### Pressure required for a given lattice parameter c in NaCoO2 (R-3m)

Calculations with PBE in VASP locate the pressure that brings the lattice parameter c of NaCoO2 (R-3m) to 14.9937 Å, within 0.0400 Å. The computed data cover only the settings 0, 5, 10, 15 and 20 GPa.

Run one, at 0 GPa, gives 15.6004 Å.

With the current value too high, the search moves to 10 GPa, because pressure usually shortens the lattice parameters. This setting gives 15.1507 Å.

A linear estimate places the target at about 13.5 GPa. The run at the nearest setting, 15 GPa, yields 14.9699 Å.

This is within the tolerance of the target, and the search ends.